At which biaxial strain in the (0001) plane does the minimum direct gap of W4Se5S3 (P3m1) reach 1.138 eV, within 0.030 eV? Calculations with SCAN in GPAW 26.7.0 answer this. Before these calculations, all structures had been relaxed with PBE+D3(BJ). Values are available at -2, -1, 0, +1 and +2 %. Other settings have no entries.

We start at 0 %. This gives 1.274 eV. This is above the target, and the direction is not yet known. The next run is at -2 % and gives 1.587 eV.

Drawing a straight line through the last two results puts the target near +0.9 %. The closest setting we can use is +1 %. The result is 1.136 eV. This is close enough to 1.138 eV. The search is complete.